# Which pressure gives Y2GaInSe6 (P-6m2) the wanted lattice parameter a

Search over the pressure for Y2GaInSe6 (P-6m2), target lattice parameter a 4.3334 Å, tolerance 0.0060 Å. Method PBEsol, program VASP. Settings that can be run are limited to 0, 2, 4 and 6 GPa.

Initial setting 0 GPa. Result: 4.4122 Å. So far the value is too high. The next run uses 2 GPa, chosen because pressure usually shortens the lattice parameters. It gives 4.3714 Å. A linear estimate gives about 3.9 GPa. Run at 4 GPa, nearest possible: 4.3349 Å. The target was 4.3334 Å, and this result is within tolerance. Done.

Runs, in chronological order:

| pressure (GPa) | a (Å) |
|---|---|
| 0 | 4.4122 |
| 2 | 4.3714 |
| 4 | 4.3349 |